Which biaxial strain in the (001) plane gives CaZnCd (Ima2) the wanted volume per atom

The question is at which biaxial strain in the (001) plane the volume per atom of CaZnCd (Ima2) reaches 23.259 Å³, within 0.090 Å³. I answered it with PBE calculations in VASP 6.6.1. Settings other than -3, -1.5, 0, +1.5 and +3 % cannot be run.

The first setting is -1.5 %. The result is 23.655 Å³.

The value so far is too high. Since stretching a crystal usually gives it more volume, the next run was -3 %, which gave 23.198 Å³. That is within the tolerance of the target, so the search ends here.